Among 9 crystals of space group P4/nmm, I looked for one with a minimum direct gap of 2.650 eV, within 0.200 eV. I calculated the minimum direct gap with WC in FLEUR, one candidate at a time. The structures used here had already been relaxed with r2SCAN.

The mean atomic mass of each candidate was already known. I list it below.

```
candidate  mean atomic mass (u)
CaClF                        32
BaClF                        64
SrAgSF                       62
SnClF                        58
SrClF                        47
Pb2SeS                      131
BaScGeF                      68
PbClF                        87
BaZnAsF                      74
```

Among crystals of space group P4/nmm, the earlier calculations mostly pair a higher mean atomic mass with a smaller minimum direct gap. I applied this rule only to crystals of space group P4/nmm when choosing the next candidate.

The first candidate was SrAgSF. Its minimum direct gap came out as 1.139 eV.

The value lies below the target, so I went on to SrClF, whose mean atomic mass is lower (47 u). It gave 5.783 eV.

A linear estimate from the last two results points to a mean atomic mass of about 57 u. Among those left, SnClF with 58 u comes closest, and its result was 2.723 eV.

The value is close enough to 2.650 eV, so this crystal is the one I wanted, found after three runs.